We want a crystal with a mean nearest-neighbour distance of 2.552 Å, to within 0.030 Å, from a list of 10 crystals of four elements. The calculations, with rVV10 in the unnamed code, go one candidate at a time. To guide the choice, the table below gives the mean atomic mass of each candidate, which is known in advance.

```
candidate	mean atomic mass (u)
Si4Ge2SnC3 (P3m1)	41.23
MgZrGe2O5 (P3m1)	37.86
VWTe2S2 (P3m1)	92.35
NiCuAgSn (Pmmm)	87.20
V2Te2SeS (Cm)	78.02
HfTi2GeS8 (Pmm2)	50.28
TiTaTe2Se2 (P-6m2)	106.99
H4CSN2 (Pnma)	9.51
Ga3GeSbS7 (P3m1)	52.33
SiSnPbC (R3m)	91.50
```

The choice of candidates is guided by what earlier results show for crystals of four elements: a higher mean atomic mass usually comes with a larger mean nearest-neighbour distance.

For HfTi2GeS8, tried first, the mean nearest-neighbour distance is 2.398 Å. To bring the value up toward the target, we take Ga3GeSbS7, with a higher mean atomic mass of 52.33 u. Its result is 2.545 Å. This result is within the tolerance, and so this crystal is the answer to the search.